Using PET-OMAD-S in UPET, we search for the pressure at which the mean nearest-neighbour distance of ZnAg2SnS4 (I-4) equals 2.36 Å within 0.01 Å. Calculations can be run at 0, 2, 4 and 8 GPa and at no other settings.

Run 1 at 0 GPa gives 2.38 Å. So far the result is too high, and pressure usually brings the atoms closer together. The search therefore moves to 4 GPa, giving 2.34 Å. By a straight line through the last two points, the target lies near 2.0 GPa. At 2 GPa, the closest available, the result is 2.36 Å. The target, 2.36 Å, is met within tolerance. Search complete.